Calculations with PBE in CP2K were used to determine at which strain along [0001] under uniaxial stress the band gap of Mg6ZnS7 (R-3m) comes to 1.817 eV, within 0.007 eV. Runs are available at -1.5, -0.75, 0, +0.75 and +1.5 % and at no other settings, which means the setting in question can only be one of these.

Starting at 0 %, the calculation gives 1.785 eV. This is too low, and since one run alone does not show which way to go, a second run is made at +1.5 %, giving 1.711 eV. A linear estimate from the last two results places the target near -0.65 %. The closest setting available is -0.75 %, where the value is 1.819 eV. That is close enough to 1.817 eV to fall within the tolerance, and no further runs were needed.